A screen of crystals of three elements by effective hole mass

Among 8 crystals of three elements, we look for one with an effective hole mass of 0.14 mₑ, within 0.03 mₑ, calculating each candidate separately with PBEsol in SIESTA. Structural relaxation was done beforehand, with PBE.

Below, the minimum direct gap of each candidate is given as found in earlier calculations.

```
candidate  structure  minimum direct gap (eV)
Ga2AsP          P3m1                    0.711
ZrSi3O8        P-4m2                    3.332
Si5SnC6         P3m1                    2.461
Mg5Zn2O7      I4/mmm                    3.135
AlGa4P5          I-4                    1.988
AlGa4As5         I-4                    0.558
ZrSiC2          P3m1                    0.402
Al2Ga3P5       I-4m2                    1.450
```

For crystals of three elements, earlier results suggest that the minimum direct gap and the effective hole mass tend to rise together. Candidates with a larger minimum direct gap are therefore expected to have a larger effective hole mass.

First in line is AlGa4As5, with a calculated value of 0.09 mₑ.

Too low. A larger minimum direct gap should help, so Ga2AsP (0.711 eV) comes next and yields 0.14 mₑ.

This crystal meets the target within the tolerance, which ends the search after two runs.